This section describes a search among 15 crystals of space group Cm for a minimum direct gap of 1.76 eV (tolerance 0.07 eV). Candidates were calculated sequentially with PBE in the unnamed plane-wave code. Earlier calculations provide the formation energy for every candidate. These values are collected in the following table.

```
candidate    formation energy (eV/atom)
GaAlN2                           −0.905
GaAlSb2                          −0.156
GaAlAs2                          −0.409
AlGa5N6                          −0.596
GaAlP2                           −0.526
GaIn2P3                          −0.278
Ge2Bi2Te5                        −0.113
AlGaSb4N6                         0.129
YGa2InN4                         −0.267
AlGa4Sb3AsP                      −0.231
AlGaIn2P4                        −0.374
Sc2AlGaInN5                      −0.839
Ga2In3As2P3                      −0.280
Al2GaP3                          −0.561
Zn3CdTe2SeS                      −0.550
```

For crystals of space group Cm, earlier calculations indicate that the minimum direct gap is mostly smaller where the formation energy is higher. This relation informed the order in which candidates were examined.

The first calculation, for GaAlN2, yields a minimum direct gap of 2.76 eV.

Since the result is too high, a candidate with a higher formation energy was selected, namely Al2GaP3 (−0.561 eV/atom), which gives 1.73 eV.

This crystal is therefore the one sought, and the search ends here.